Finding the biaxial strain in the (0001) plane that gives MnFeNi9Pt (P3m1) a chosen density

The goal here is to find the biaxial strain in the (0001) plane at which MnFeNi9Pt (P3m1) has a density of 10.10 g/cm³, within 0.02 g/cm³. We answer this with MACE-MPA-0, using MACE. Calculations are available at -2.4, -1.6, -0.8 and 0 % and at no other settings.

As a starting point, we take 0 %. The result is 9.92 g/cm³.
At this point the value is too low. It is known that stretching a crystal usually lowers its density, so the search moves to −1.6 %. The result there is 10.14 g/cm³.
Between −1.6 % and 0 %, the value passes the target. So the next run is at −0.8 %, and it yields 10.03 g/cm³.
Neither −1.6 % nor −0.8 % gives a result within the tolerance, although 10.10 g/cm³ lies between their results and no setting exists between them. Of the two, −1.6 % is closer, with 10.14 g/cm³. If we draw a straight line between the two results, it meets the target at about −1.31 %.